At which share of Al replaced by Ga does the density of AlIn3N4 (P3m1) reach 6.58 g/cm³, within 0.03 g/cm³? I answer this with PBEsol calculations in VASP. Runs are available at 0, 33.3, 66.7 and 100 % and at no other settings.

At 33.3 %, the result is 6.42 g/cm³. This is too low. A single run does not tell me the direction, so I add a run at 0 % and get 6.24 g/cm³.

A linear estimate from the two latest runs gives about 63 %. The closest setting I can use is 66.7 %. It gives 6.58 g/cm³. That is within the tolerance, so the search ends here.

I summarise all of these runs in the following table, in the order made.

```
share replaced (%),density (g/cm³)
33.3,6.42
0,6.24
66.7,6.58
```